The task is to find the share of W replaced by Mo that gives WSeS (single layer) a mean nearest-neighbour distance of 2.438 Å. The result may differ from the target by 0.001 Å. Each run uses PBEsol in VASP 6.6.1. We can run calculations at the following settings only: 0, 33.3, 66.7 and 100 %.

The first setting tried is 66.7 %. The calculation gives 2.436 Å. The result is below the target. A single run gives no direction. So a second run follows at 100 %, and it gives 2.435 Å. A linear estimate from the last two runs puts the target near 0 %. The closest setting that can be used is 0 %. The run there gives 2.443 Å. The target lies between the results at 0 % and 66.7 %. The next run is therefore at 33.3 %, which lies between them. It gives 2.438 Å. This is within the tolerance of the target. The search stops here.